Finding the share of Ta replaced by Nb at which TaN (WC type) reaches a chosen lattice parameter c

The aim here is to find the share of Ta replaced by Nb at which the lattice parameter c of TaN (WC type) reaches 2.901 Å, within 0.001 Å. This is done with calculations using PBE in VASP 6.6.1. Calculations can only be carried out at the following settings: 0, 33.3, 66.7 and 100 %.

At 66.7 %, the first calculation gives 2.888 Å.

This is too low, and one run alone does not show which way to go, so a second run is made at 100 %. It gives 2.881 Å.

The last two results suggest, using a straight line, that the target lies at about 5 %. The run at 0 %, the nearest available setting, gives 2.900 Å.

The result is within the tolerance, so the search is complete after three runs.